The search covers 11 crystals that contain selenium. Target: a band gap of 2.20 eV, tolerance 0.04 eV. Each candidate is calculated separately with PBE0@PBE in GPAW. Structures: relaxed in advance with PBE+D3(BJ), not with the method used for these values. Each candidate's mean atomic mass is available in advance, as listed:

```
candidate     structure  mean atomic mass (u)
InSeBr             Pnma                  91.2
ZrHf2Se6          P-31m                 102.4
In6Se5S              Cm                  93.0
Bi2Sb2Te4SeS         Cm                 128.3
InBiSe3          P2_1/m                 112.1
In2SeS            P-3m1                  85.2
Sb8Se3S9             Pm                  75.0
WTeSe            P6_3mc                 130.1
Sn3SeS5            P3m1                  66.2
BiSbTeSe2           R3m                 123.3
HfSeS              C2/m                  96.5
```

Earlier results for crystals that contain selenium show that a higher mean atomic mass mostly goes with a smaller band gap. This guides the choice among crystals that contain selenium.

The first candidate is HfSeS, with a band gap of 2.00 eV.

Since the value falls short of the target, In2SeS is chosen next for its lower mean atomic mass of 85.2 u. Result: 1.91 eV.

The rule of thumb fails for In2SeS, whose result moved away from the target. The mean atomic mass is not the sole influence. Further candidates follow. Since the value falls short of the target, Sb8Se3S9 is chosen next for its lower mean atomic mass of 75.0 u. Result: 2.14 eV.

Joining the last two results by a straight line gives a mean atomic mass of roughly 72.3 u for the target. The closest candidate left is Sn3SeS5, with 66.2 u. It gives 2.18 eV.

Result accepted: Sn3SeS5, with 2.18 eV. This meets the target of 2.20 eV after four runs.